To find the biaxial strain in the (0001) plane at which TaNbW5Mo (R3m) attains a density of 16.38 g/cm³, within 0.03 g/cm³, we performed a series of r2SCAN calculations with VASP. Since runs are possible only at -1.6, -0.8, 0, +0.8 and +1.6 %, the answer is restricted to these values.

At -1.6 %, the initial run gives 16.62 g/cm³. It is known that stretching a crystal usually lowers its density. As the current result was too high, this pointed to 0 % as the next setting, and the run there gave 16.36 g/cm³. The result is thus within the tolerance, and the search concluded after two runs in total.